# Finding a suitable minimum direct gap among crystals of three elements

The aim is to find, among 10 crystals of three elements, a crystal with a minimum direct gap of 6.1 eV, allowing 0.2 eV. Calculations with mBJ in VASP are done for one candidate after another. Structural relaxation had been carried out beforehand with PBEsol, and these structures were used without change.

For every candidate, the mean atomic mass is known in advance and is given in the following table.

| candidate | mean atomic mass (u) |
|---|---|
| Pb2TeSe (P3m1) | 155.24 |
| ScPO4 (I4_1/amd) | 23.32 |
| Al3Ga4N7 (R3m) | 32.71 |
| Mg2HgTe3 (P3m1) | 105.33 |
| AlIn2As3 (Cm) | 80.23 |
| Zn3Te2S (C222) | 80.57 |
| ZrHfO4 (R-3m) | 55.62 |
| In2AsP (P3m1) | 83.88 |
| Ba2ZnSb2 (Ibam) | 116.71 |
| GaAlSb2 (R3m) | 85.06 |

Within crystals of three elements, earlier results link a higher mean atomic mass to a smaller minimum direct gap in most cases, which offers a guide for the search.

Starting with AlIn2As3, we obtain a minimum direct gap of 1.2 eV. Being below the target, this result leads us to ScPO4, which has a lower mean atomic mass of 23.32 u. The calculation returns 6.0 eV. The search thus ends with this crystal, which matches the target of 6.1 eV within the tolerance. In total it took two runs.